The question is which of 13 crystals that contain scandium has a transverse speed of sound of 4.5 km/s, within 0.1 km/s. We calculate the transverse speed of sound one candidate at a time with MACE-MPA-0 in MACE. For reference, the known values of mean atomic mass are:

\begin{tabular}{lr}
\hline
candidate & mean atomic mass (u) \\
\hline
Ba2Sc4ZrHfO12 (Pm) & 45.8 \\
Y2ScAu3O6 (C2/m) & 75.8 \\
ScTiInSiO7 (P1) & 31.6 \\
ScAlO3 (R3) & 24.0 \\
ScAlIn2N4 (R3m) & 44.7 \\
Sc3Al2GaN6 (Cm) & 28.5 \\
Lu3ScS4 (Pm-3m) & 87.3 \\
Lu2ScAlO6 (P-6m2) & 51.8 \\
ScCrAu2O4 (P-3m1) & 69.4 \\
ScInCdO4 (Imma) & 48.0 \\
Y2ScAlO6 (P-6m2) & 34.6 \\
ScAlO3 (R3m) & 24.0 \\
ScAlGaBN4 (Aem2) & 26.1 \\
\hline
\end{tabular}

Earlier results for crystals that contain scandium show that a higher mean atomic mass mostly goes with a lower transverse speed of sound. We use that to guide the choice.

For the first candidate, ScInCdO4, the transverse speed of sound is 2.9 km/s.

Since the value is too low, we try ScAlO3 (R3), which has a lower mean atomic mass of 24.0 u. Result: 5.0 km/s.

Linear estimate from the last two results: a mean atomic mass of about 29.7 u. Among the candidates left, Sc3Al2GaN6 is closest (28.5 u) and gives 3.8 km/s.

A straight line through the last two results puts the target at a mean atomic mass of about 25.9 u. Of the crystals left, ScAlGaBN4 comes nearest, at 26.1 u, and it gives 4.5 km/s.

This crystal fits the requirement, which wraps up the search after four runs.